For InSb (zinc blende), the share of Sb replaced by Bi was sought at which the calculated mean nearest-neighbour distance equals 2.8543 Å within 0.0040 Å. All runs used PBEsol in VASP. Only the settings 0, 25, 50, 75 and 100 % were accessible in the calculations.

The first run, at 100 %, gives 2.9110 Å. The first run was made at one end of the available range, and its result was too high. Only settings on one side of it therefore remain, and the next run uses 75 %, which gives 2.8680 Å. A further step in the same direction, to 25 %, gives 2.8389 Å. The linear estimate based on the last two runs is about 51 %. Running at the nearest available setting, 50 %, yields 2.8537 Å. With this value inside the tolerance, the search is complete.